Which of the crystals of space group P4/mmm that contain molybdenum reaches a given longitudinal speed of sound

Which of 8 crystals of space group P4/mmm that contain molybdenum has a longitudinal speed of sound of 6.186 km/s, within 0.090 km/s? This is answered by calculating the longitudinal speed of sound of one candidate at a time, with PBEsol in VASP.

The search uses the mean atomic mass of each candidate, already known and given in this table.

\begin{tabular}{lr}
\hline
candidate & mean atomic mass (u) \\
\hline
TiMoC2 & 42.0 \\
ZrMoC2 & 52.8 \\
ZrMoCN & 53.3 \\
NbMo2 & 94.9 \\
PdMoSi2 & 64.6 \\
NbVMo2 & 83.9 \\
HfMoC2 & 74.6 \\
WMoSi4 & 65.4 \\
\hline
\end{tabular}

Among crystals of space group P4/mmm that contain molybdenum, earlier results suggest that the longitudinal speed of sound mostly falls as the mean atomic mass rises. The search uses this to choose the next candidate. The search begins with ZrMoC2, which gives 8.350 km/s. The last result is too high, so a crystal with a higher mean atomic mass is next: NbVMo2, whose mean atomic mass is 83.9 u. It gives 6.161 km/s. This crystal meets the target of 6.186 km/s, which ends the search.